How the share of Si replaced by Ge controls the mean nearest-neighbour distance of ZnSiN2 (R-3m)

The task is to find the share of Si replaced by Ge at which ZnSiN2 (R-3m) has a mean nearest-neighbour distance of 1.9901 Å, to within 0.0010 Å, using calculations with PBEsol in VASP 6.6.1. Keep in mind that runs are available only at 0, 33.3, 66.7 and 100 %, so the answer has to be one of these values.

At 100 %, where we start, the calculation gives 2.0777 Å. Since the first run already sat at an end of the range and came out too high, the search can only move the other way. 66.7 % gives 2.0095 Å. The last step went in the right direction but not far enough, so we go on to 0 %, which gives 1.9862 Å. With the target enclosed by the runs at 0 % and 66.7 %, a setting between the two, 33.3 %, is the natural next step. It yields 1.9897 Å. This lies within the tolerance of the target, so the search ends here.